This section determines the pressure at which LuAgPF (R3m) attains a density of 8.93 g/cm³, with a tolerance of 0.03 g/cm³. All runs use SevenNet-l3i5+D3(BJ) in SevenNet. Runs are possible at 0, 2, 4 and 8 GPa and at no other setting.

The search starts at 0 GPa, where the value is 8.59 g/cm³. The value so far is too low. It is known that pressure raises the density. The next setting is therefore 2 GPa, on the side this points to. It gives 8.77 g/cm³. A straight line through the last two runs reaches the target at about 3.8 GPa. The nearest available setting is 4 GPa, and it gives 8.93 g/cm³. This meets the target of 8.93 g/cm³ within the tolerance. The search stops after three runs.